**Searching over the biaxial strain in the (100) plane for a wanted density of LuTa3O9 (P2_1/m)**

Which biaxial strain in the (100) plane gives LuTa3O9 (P2_1/m) a density of 9.18 g/cm³? A result within 0.01 g/cm³ counts as a hit. Runs are made with PBEsol in VASP 6.6.1. The calculations can be done only at -2.25, -1.5, -0.75 and 0 %.

We start at 0 %. The result is 9.09 g/cm³. The last result was too low. The next step follows from the fact that stretching a crystal usually lowers its density. We therefore try -0.75 %. The run gives 9.18 g/cm³. The search ends here. At -0.75 % the value is 9.18 g/cm³, which meets the target of 9.18 g/cm³. It took two runs.